We screen 9 crystals that contain antimony for an effective electron mass of 0.37 mₑ, within 0.04 mₑ, calculating one candidate after another with r2SCAN in the unnamed plane-wave code. The band gap of each candidate is known from earlier calculations:

| candidate | band gap (eV) |
|---|---|
| In4SbP3 (P-43m) | 0.34 |
| Zn2Sn2SbP3 (C2) | 0.66 |
| Cs2BiSbO4 (C2) | 2.66 |
| AlInSbAs (P3m1) | 0.35 |
| Li9Sb2As (Immm) | 1.17 |
| Ga6SbAsP4 (C222) | 1.16 |
| CdSbO3 (R3) | 1.57 |
| ZnSiSbAs (I2_12_12_1) | 0.70 |
| Zn2Si2SbAs3 (C2) | 1.03 |

Among crystals that contain antimony, a larger band gap has mostly gone with a larger effective electron mass in earlier results. The search uses this as a guide. First, Zn2Si2SbAs3 is calculated: 0.13 mₑ. To raise the result, CdSbO3 is chosen for its larger band gap of 1.57 eV. It gives 1.05 mₑ. The last two results, joined by a straight line, point to a band gap of about 1.17 eV. The nearest candidate left is Li9Sb2As (1.17 eV), which gives 0.37 mₑ. With the target of 0.37 mₑ met within tolerance, this crystal ends the search. In total, three runs were made.